**Band gap of LaAlO3 (cubic perovskite) as a function of strain along [110] under uniaxial stress**

Calculations with G0W0@PBE in VASP are used to find the strain along [110] under uniaxial stress that brings the band gap of LaAlO3 (cubic perovskite) to 4.41 eV within 0.02 eV. The geometries were taken from an earlier relaxation with r2SCAN. Calculations are available only at the following settings: 0, +1, +2 and +3 %.

An initial run is made at 0 % and gives 4.74 eV. With the first run at the limit of the range giving too high a value, the remaining settings all lie on one side of it. Of these, +1 % is taken next. The result is 4.62 eV. A linear estimate from the last two runs places the target near +2.7 %. The run is therefore made at +3 %, the closest available setting, and gives 4.42 eV. This satisfies the tolerance, and the search is concluded.